### Screening crystals that contain magnesium by Debye temperature

Here the task is to find, among 10 crystals that contain magnesium, a crystal with a Debye temperature of 176.4 K, within 6.0 K. The Debye temperature is calculated in UPET 0.3.1 with PET-OMat-S, candidate by candidate. Below, each candidate is listed with its mean atomic mass, which is already known.

```json
[
  {"candidate": "MgCdCu2O4", "structure": "R3m", "mean atomic mass (u)": 41},
  {"candidate": "MgZn2Hg3Te6", "structure": "P3m1", "mean atomic mass (u)": 127},
  {"candidate": "LaMg2Co9", "structure": "R-3m", "mean atomic mass (u)": 60},
  {"candidate": "MgCu2GeTe4", "structure": "I-4", "mean atomic mass (u)": 92},
  {"candidate": "Mg2HgSe2S", "structure": "I-4m2", "mean atomic mass (u)": 73},
  {"candidate": "Y2MgAu2Sn", "structure": "P3m1", "mean atomic mass (u)": 119},
  {"candidate": "MgAl3Si8", "structure": "R-3m", "mean atomic mass (u)": 27},
  {"candidate": "MgZn2Se3", "structure": "I-4m2", "mean atomic mass (u)": 65},
  {"candidate": "MgHgS2", "structure": "P4/mmm", "mean atomic mass (u)": 72},
  {"candidate": "Mg3TeSeS", "structure": "P3m1", "mean atomic mass (u)": 52}
]
```

The choice of candidates rests on earlier results for crystals that contain magnesium: in these, a higher mean atomic mass usually comes with a lower Debye temperature.

1. MgZn2Se3 is taken first, with a result of 260.9 K.
2. Too high a result calls for a higher mean atomic mass. The choice falls on MgCu2GeTe4, whose mean atomic mass is 92 u, and it gives 203.6 K.
3. To bring the value down, a crystal with a higher mean atomic mass is needed. Y2MgAu2Sn, with 119 u, gives 188.6 K.
4. This is too high, so a crystal with a higher mean atomic mass comes next: MgZn2Hg3Te6, with a mean atomic mass of 127 u. It gives 158.8 K.

Across four runs, the search narrowed the mean atomic mass of the wanted crystal to the interval from 119 u to 127 u, as the results and the guiding rule require. The candidate list holds no untried crystal in that interval, and the search ends without a result. The closest value obtained was that of Y2MgAu2Sn, 188.6 K.